Which biaxial strain in the (0001) plane brings the density of Co5Cu3 (P-6m2) to 8.775 g/cm³, within 0.030 g/cm³? SevenNet-l3i5 calculations in SevenNet are made at several settings to find out. Runs are available only at -2.4, -1.2, 0, +1.2 and +2.4 %.

A first calculation at -1.2 % yields 9.098 g/cm³.

So far the value was too high. The next setting, 0 %, lies on the side indicated by the fact that stretching a crystal usually lowers its density. Its result was 8.957 g/cm³.

By a straight line through the two latest values, the target lies at about +1.5 %. At +1.2 %, the nearest setting, the result is 8.822 g/cm³.

The direction was correct, the step too short. A run at +2.4 % gives 8.694 g/cm³.

Between the adjacent settings +1.2 % and +2.4 %, the result passes the target of 8.775 g/cm³. Both values miss the tolerance. The best available is +1.2 %, giving 8.822 g/cm³. Interpolating linearly, the target would be reached at about +1.6 %.